### CoNiPt2 (Pmmm): dependence of the density on biaxial strain in the (100) plane

Calculations with PET-OMat-S in UPET 0.3.1 were used to find the biaxial strain in the (100) plane that brings the density of CoNiPt2 (Pmmm) to 15.4 g/cm³ within 0.1 g/cm³. Calculations are available only at -1.5, 0, +1.5 and +3 %.

The first run, at −1.5 %, gives 16.1 g/cm³.

Because stretching a crystal usually lowers its density and the present value is too high, setting +1.5 % was taken next. It gave 15.4 g/cm³.

The deviation from the target of 15.4 g/cm³ is within the tolerance, and the search ends after two runs.